## Setting the density of states near the Fermi level of RuMo (WC type) by varying the biaxial strain in the (0001) plane

The task is to find the biaxial strain in the (0001) plane that brings the density of states near the Fermi level of RuMo (WC type) to 0.84 states/eV per atom, within 0.01 states/eV per atom. Each run is a calculation with LDA in SIESTA. Only the settings -0.8, 0, +0.8 and +1.6 % can be computed. Values between them are not available.

A first calculation at 0 % yields 0.88 states/eV per atom. This is too high. One run does not show which way to go. A second run is therefore made at +0.8 %. It gives 0.93 states/eV per atom.

The last two runs define a straight line. It meets the target at roughly -0.64 %. The closest setting available is -0.8 %, with a result of 0.84 states/eV per atom. The target of 0.84 states/eV per atom is thus met. The search required three runs.

The following table summarises the runs. The order is that in which they were carried out.

| strain (%) | DOS within 0.2 eV of the Fermi level (states/eV per atom) |
|---|---|
| 0 | 0.88 |
| 0.8 | 0.93 |
| -0.8 | 0.84 |